Problem: find the biaxial strain in the (010) plane for which the calculated in-plane stress of Si4Ge3Sn2C3 (Cm) lies within 0.4 GPa of 3.4 GPa. Method: PET-OMat-S, in UPET. Only the following settings are available for runs: -2.4, -1.2, +1.2 and +2.4 %.

Starting at -2.4 %, we find -5.0 GPa. The value so far is too low. Since more stretching needs more tensile stress, the next setting should be -1.2 %. The run at -1.2 % gives -2.3 GPa. If the value changes linearly, the target lies at about +1.3 %. So we take +1.2 %, the nearest setting, and find 1.9 GPa. From a straight line through the last two points we estimate +2.1 %. The closest setting available is +2.4 %, giving 3.5 GPa. We have reached the target of 3.4 GPa within the tolerance, which ends the search.